# Finding the strain along [1-100] under uniaxial stress that gives W4Te7Se (P3m1) a chosen mean nearest-neighbour distance

Which strain along [1-100] under uniaxial stress gives W4Te7Se (P3m1) a mean nearest-neighbour distance of 2.7252 Å, to within 0.0010 Å? rev-vdW-DF2 runs in CP2K settle this. Runs are possible only at the following settings: -3, -2, -1 and 0 %.

The search starts at -2 %, which gives 2.7111 Å.

The result so far is too low. As stretching a crystal usually moves its atoms apart, the search moves to 0 %, which yields 2.7257 Å. The result is close enough to 2.7252 Å, and the search is complete after two runs.